Among 13 films with (11-20) faces, which has an electron affinity of 4.127 eV, within 0.080 eV? To find out, we calculated the electron affinity of one candidate at a time with PBE in GPAW.

Earlier calculations give the band gap of every candidate. These values are collected in the table below.

| candidate | crystal structure | film | band gap (eV) |
|---|---|---|---|
| SiGe(11-20) | P-3m1 | 4.0 Å, H-capped | 2.64 |
| La2AgIrSb2(11-20) | R3m | 4.7 Å | 0.62 |
| CsMgCl3(11-20) | P6_3/mmc | 14.9 Å | 4.70 |
| SiSn2C(11-20) | P3m1 | 7.8 Å | 0.46 |
| Mg2PBr(11-20) | R3m | 12.7 Å | 1.01 |
| ZnSiN2(11-20) | R3m | 9.2 Å | 1.15 |
| AlGaSbAs(11-20) | R3m | 8.5 Å | 0.93 |
| AlInSbP(11-20) | R3m | 4.3 Å | 1.65 |
| SiC2(11-20) | P3m1 | 5.9 Å | 0.39 |
| SrPbCl4(11-20) | R-3m | 5.0 Å | 4.06 |
| GaInAsN(11-20) | P3m1 | 3.7 Å | 1.45 |
| LiNbS3(11-20) | R3c | 9.5 Å | 1.20 |
| HgCdTe2(11-20) | R3m | 4.7 Å | 1.58 |

The choice is guided by earlier results for films with (11-20) faces: those with a larger band gap mostly have a smaller electron affinity.

1. A first calculation for AlInSbP(11-20) gives 3.708 eV.
2. Too low a value calls for a smaller band gap. The next candidate is Mg2PBr(11-20), at 1.01 eV, and it gives 4.092 eV.

That matches the target of 4.127 eV, so this is the crystal sought, found after two runs.